The aim is to find the strain along [100] under uniaxial stress at which NaMgBO3 (C2/c) has a volume per atom of 10.409 Å³, to within 0.008 Å³. Calculations use CHGNet 0.3.0 in the chgnet package. Only the settings -1, -0.5, 0, +0.5 and +1 % can be computed, and the search is restricted to them.

We start at +0.5 % and obtain 10.370 Å³.
Setting +1 % is tried next and gives 10.410 Å³. The choice follows from the last result being too low, since stretching a crystal usually gives it more volume.
This is within the tolerance, so the search stops here.